Adjusting the biaxial strain in the (111) plane until AlN (zinc blende) has the wanted maximum zone-centre phonon frequency without LO shift

I search for the biaxial strain in the (111) plane that gives AlN (zinc blende) a maximum zone-centre phonon frequency without LO shift of 639.21 cm⁻¹, within 0.90 cm⁻¹. The runs use PBEsol in VASP. The available runs cover 0, +0.75, +1.5 and +2.25 %, with nothing in between.

I start at +2.25 % and get 634.31 cm⁻¹.

A value below the target came from the very first run, which used an extreme setting. Only the settings on the opposite side are left, and +1.5 % is tried next, giving 639.41 cm⁻¹. That is within the tolerance, and the search stops here.